Which of 14 crystals that contain lead has a minimum direct gap of 1.63 eV, within 0.10 eV? Candidates are calculated one at a time, using PBE in SIESTA.

The table lists the mean nearest-neighbour distance for each candidate. The values come from earlier calculations.

| candidate | mean nearest-neighbour distance (Å) |
|---|---|
| CsPbBr3 (Amm2) | 3.1713 |
| ZrTi2Pb3O9 (Pm) | 2.0408 |
| SnPbBi2O6 (R-3) | 2.2274 |
| ZnPb4Te3S2 (Cm) | 2.8990 |
| Pb3TeSeS (Cm) | 3.0179 |
| SrZrSnPbO6 (P4/mmm) | 2.2434 |
| SrHf2PbO6 (P4mm) | 2.1949 |
| SiPbO3 (cubic perovskite) | 2.0370 |
| Ca2PbF6 (P-3m1) | 2.3937 |
| PbZrO3 (P4mm) | 2.1594 |
| BaZrHfPbO6 (Pmm2) | 2.2066 |
| Ti2SnPbO6 (Fm-3m) | 2.1424 |
| Na2SnPbI6 (P4/m) | 3.2484 |
| HfTa2PbSe8 (Cm) | 2.5042 |

Earlier results cover crystals that contain lead. In these, the minimum direct gap is mostly smaller where the mean nearest-neighbour distance is larger. The search uses this as a guide. SrHf2PbO6 is calculated first. It gives 3.28 eV. That is too high. The next candidate has a larger mean nearest-neighbour distance: ZnPb4Te3S2, at 2.8990 Å. It gives 1.22 eV. The result is too low. Next is HfTa2PbSe8, with a smaller mean nearest-neighbour distance (2.5042 Å). It gives 0.83 eV. Against expectation, HfTa2PbSe8 moved the result away from the target. The mean nearest-neighbour distance does not explain everything. To raise the result, a crystal with a smaller mean nearest-neighbour distance is required, and SnPbBi2O6, with 2.2274 Å, is selected. It gives 1.58 eV. This is the crystal sought. The search ends after four runs.